In this example we want to find the biaxial strain in the (0001) plane at which the volume per atom of La3AgGeS7 (P6_3) comes to 23.066 Å³, within 0.050 Å³. We answer this with calculations using r2SCAN in VASP 6.6.1. Only -2, -1, 0, +1 and +2 % are available as settings for the runs, and any answer must be chosen from among them.

To get started, we calculate at 0 % and obtain 23.327 Å³.

Since the result so far is too high and since stretching a crystal usually gives it more volume, the sensible next step is −1 %. Running it gives 23.074 Å³. That result is close enough to the target, 23.066 Å³, and the search ends after two runs.